Calculations with PBE in VASP 6.6.1, one candidate at a time, are to find which of 11 films that contain scandium has a band gap of 1.474 eV within 0.100 eV. For each candidate the mean nearest-neighbour distance is known from earlier calculations and appears in the following table.

```
candidate          crystal structure                    film  mean nearest-neighbour distance (Å)
ScAlN2(10-10)                   R-3m                   3.5 Å                                 1.95
ScVC2(10-10)                    R-3m                   5.3 Å                                 1.90
ScInN2(010)                     C2/m                   8.2 Å                                 2.19
Sc3Al2InN6(11-20)                  –  9 Å, In at the surface                                 2.09
ScNiSi(010)                     Pnma                   8.0 Å                                 2.44
Sc2InN3(10-10)                 P-3m1                   8.4 Å                                 2.10
ScAlO3(001)                     C2/m                   6.4 Å                                 1.93
ScAl2GaN4(010)                    Cm                   6.5 Å                                 1.87
Sc2Co(101)                    I4/mcm                   8.4 Å                                 2.56
Y3Sc2InN6(010)                     –   7 Å, Y at the surface                                 2.31
ScTaO4(001)                     P2/c                   7.7 Å                                 1.94
```

Earlier results for films that contain scandium show that those with a larger mean nearest-neighbour distance mostly have a smaller band gap. The choice of candidate follows this rule.

For Sc2Co(101), the first candidate, the band gap comes out as 0.000 eV. This result is too low, so a crystal with a smaller mean nearest-neighbour distance is taken next: Y3Sc2InN6(010), with a mean nearest-neighbour distance of 2.31 Å. It gives 0.782 eV. A straight line through the last two results puts the target at a mean nearest-neighbour distance of about 2.09 Å. Of the crystals left, Sc3Al2InN6(11-20) comes nearest, at 2.09 Å, and gives 0.479 eV. For Sc3Al2InN6(11-20), the result departs from the target despite the rule of thumb. The mean nearest-neighbour distance is evidently not the only factor, and the search proceeds. Since the result is too low, ScAlO3(001) is taken next, with its smaller mean nearest-neighbour distance of 1.93 Å. It gives 3.874 eV. Too high. Moving to a larger mean nearest-neighbour distance, the next candidate is ScAlN2(10-10) (1.95 Å), which gives 1.464 eV. This is the crystal in question, and no further candidates need be examined.